The mean nearest-neighbour distance of LiSbTe2 (R-3m) should reach 3.009 Å, within 0.002 Å. The biaxial strain in the (0001) plane needed for this is found by PBE calculations in Quantum ESPRESSO 7.5. Runs can be made at -3, -2, -1 and 0 % and at no other settings.

We start at 0 % and obtain 3.048 Å.
The current value is too high, and stretching a crystal usually moves its atoms apart. The search therefore moves to −1 %, which yields 3.035 Å.
Fitting a straight line to the last two runs puts the target near −3.0 %. At −3 %, the nearest available setting, the result is 3.008 Å.
This is within tolerance of the target, 3.009 Å, and the search ends after three runs.